This search looks for the strain along [100] under uniaxial stress that gives AlIn3N4 (Pm) a density of 6.283 g/cm³, within 0.006 g/cm³. All runs use r2SCAN in VASP 6.6.1. Calculations can be done for -2, -1, 0, +1 and +2 % and for no other settings.

The first run is at 0 %. It gives 6.256 g/cm³.

The result is too low. From physics, stretching a crystal usually lowers its density. That points to -1 % as the next setting. -1 % gives 6.286 g/cm³.

This is close enough. The search is complete after two runs.

Between the runs, interpolation gives about -0.90 % for exactly 6.283 g/cm³.